Tuning the volume per atom of AuSbPBr (P3m1) by pressure

This section describes a search for the pressure that brings the volume per atom of AuSbPBr (P3m1) to 24.88 Å³, with a tolerance of 0.06 Å³. All runs use PBE+D3(BJ) in GPAW. No setting other than 0, 0.5, 1 and 2 GPa can be used in a run.

The initial setting is 0.5 GPa, for which the calculation gives 25.13 Å³. The value obtained so far is too high. Since pressure lowers the volume per atom, the next run is made with 1 GPa, which gives 24.85 Å³. The search therefore ends, the target of 24.88 Å³ having been reached within the tolerance after two runs. Interpolating between the calculated points, the setting for exactly 24.88 Å³ is estimated to be about 0.946 GPa.